Which of the crystals of space group Cm has the wanted density

Among 11 crystals of space group Cm, we look for one with a density of 5.90 g/cm³, to within 0.20 g/cm³. Each candidate is calculated in turn with PET-OMat-S, using UPET 0.3.1. We already know the mean atomic mass of all candidates, as follows.

\begin{tabular}{lr}
\hline
candidate & mean atomic mass (u) \\
\hline
In8SbP7 & 78.6 \\
Co5NiRu & 64.9 \\
Al5InAs2N4 & 38.0 \\
YSc4InN6 & 39.0 \\
Zn3Te2S & 80.6 \\
Si2Ge2PbC & 70.1 \\
TaCr5N6 & 43.7 \\
Be6Te5Se & 64.3 \\
YScAl8In2N12 & 31.1 \\
Cu3SbTe3S & 90.9 \\
Ta4Co6CuAg & 104.1 \\
\hline
\end{tabular}

We are guided by earlier results for crystals of space group Cm, in which those with a higher mean atomic mass mostly show a higher density. The first candidate is Zn3Te2S, and its density comes out as 5.10 g/cm³. Since the value is too low, we pick a candidate with a higher mean atomic mass. That is Cu3SbTe3S, at 90.9 u, which yields 5.79 g/cm³. So this is the crystal in question, and no further candidates need to be checked.